## Matching a minimum direct gap within films that contain lanthanum

We search 8 films that contain lanthanum for a minimum direct gap of 2.7 eV within 0.1 eV, running PBEsol in VASP 6.6.1 for one candidate after another. Earlier calculations give the following values of mean nearest-neighbour distance for the candidates.

```json
[
  {"candidate": "La2SeO2(11-20)", "crystal structure": "P-3m1", "film": "6.1 Å", "mean nearest-neighbour distance (Å)": 2.444},
  {"candidate": "LaMg2TaO6(11-20)", "crystal structure": "R-3", "film": "11.1 Å", "mean nearest-neighbour distance (Å)": 2.006},
  {"candidate": "LaTaO4(010)", "crystal structure": "Cmc2_1", "film": "22.0 Å", "mean nearest-neighbour distance (Å)": 2.021},
  {"candidate": "KLaC2O6(010)", "crystal structure": "Cm", "film": "5.2 Å", "mean nearest-neighbour distance (Å)": 1.526},
  {"candidate": "LaYO3(010)", "crystal structure": "P2_1/m", "film": "5.6 Å", "mean nearest-neighbour distance (Å)": 2.191},
  {"candidate": "La2MgTiO6(010)", "crystal structure": "P2_1/c", "film": "11.1 Å", "mean nearest-neighbour distance (Å)": 2.024},
  {"candidate": "LaCN2Cl(010)", "crystal structure": "P2_1/m", "film": "8.0 Å", "mean nearest-neighbour distance (Å)": 1.784},
  {"candidate": "LaCuO2(11-20)", "crystal structure": "R-3m", "film": "5.7 Å", "mean nearest-neighbour distance (Å)": 1.911}
]
```

Earlier results for films that contain lanthanum show that those with a larger mean nearest-neighbour distance mostly have a smaller minimum direct gap. This guides the choice of the next candidate.

We start with LaMg2TaO6(11-20). Its minimum direct gap comes out as 3.9 eV.

Too high. The next candidate, La2SeO2(11-20), has a larger mean nearest-neighbour distance of 2.444 Å and gives 2.1 eV.

A straight line through the last two results puts the target at a mean nearest-neighbour distance of about 2.298 Å. Of the remaining candidates, LaYO3(010) comes nearest (2.191 Å) and gives 2.7 eV.

This crystal matches the target of 2.7 eV, and the search ends after three runs.